### Search among crystals that contain silver for a target formation energy

Among 10 crystals that contain silver, one with a formation energy of -0.40 eV/atom, within 0.02 eV/atom, is sought. The formation energy is calculated for one candidate after another with PET-OMAD-S in UPET. The candidates are listed below together with their volume per atom, taken from earlier calculations.

```
candidate          volume per atom (Å³)
InAgS2 (Ama2)                     24.00
Al3Ag (P2/c)                      16.28
GaAg2BSeS3 (P1)                   18.93
ZnCuAgSiSe4 (I-4)                 22.11
AgIrRu2 (Pmm2)                    14.25
InAgS2 (R-3m)                     19.15
LaAgPb5 (P4/mmm)                  28.97
InAg6Sn (P4/mmm)                  18.00
LiAl2Ag2 (P4/nmm)                 18.50
NaAgS (Cmcm)                      20.56
```

Earlier results for crystals that contain silver indicate that a larger volume per atom mostly comes with a lower formation energy, and the candidates are chosen with this in mind. The search starts with AgIrRu2, giving 0.41 eV/atom. Too high a value is obtained, so the search moves to a larger volume per atom. For InAgS2 (Ama2), with 24.00 Å³, the result is -0.39 eV/atom. This crystal matches the target of -0.40 eV/atom, and the search is stopped.